Which biaxial strain in the (001) plane gives C (diamond) a maximum zone-centre phonon frequency without LO shift of 1402.4 cm⁻¹, within 8.0 cm⁻¹? Runs with SCC-DFTB in DFTB+ settle the question. Calculations are available only at the following settings: 0, +1.2, +2.4 and +3.6 %.

Starting at +1.2 %, the value comes out as 1361.4 cm⁻¹. The result lies below the target, and one run cannot show which way to move. The run at +3.6 % gives 1241.5 cm⁻¹. A straight line through the last two runs reaches the target at about +0.4 %. The nearest available setting, 0 %, gives 1402.2 cm⁻¹. The value falls inside the tolerance around the target, 1402.4 cm⁻¹, and the search ends.